## Target density within a set of crystals of space group P-6m2

Goal: find which of 12 crystals of space group P-6m2 has a density of 4.375 g/cm³, within 0.300 g/cm³. Candidates are calculated one at a time with PBEsol in GPAW. For guidance, the table gives the mean atomic mass of every candidate, already known.

```
candidate   mean atomic mass (u)
Sc2PdSnO6                  41.10
Cu2AuSn                   110.69
Ti2SiGe                    49.11
CaGa5                      64.78
LiAl7                      24.48
Sc2AlAs3                   56.94
TaPt6Mo                   180.92
In2Ni3Pd                   85.36
TiNiPd2Ge2                 77.44
Co3Rh                      69.93
LaAlO3                     42.78
LiNbS2                     40.99
```

For crystals of space group P-6m2, earlier results link a higher mean atomic mass mostly to a higher density. The next candidate is chosen accordingly.

We start with Co3Rh. Its density comes out as 10.162 g/cm³.

Above target. The next candidate, LiNbS2, has a lower mean atomic mass of 40.99 u and gives 4.351 g/cm³.

This crystal is therefore the one looked for. Search complete after two runs.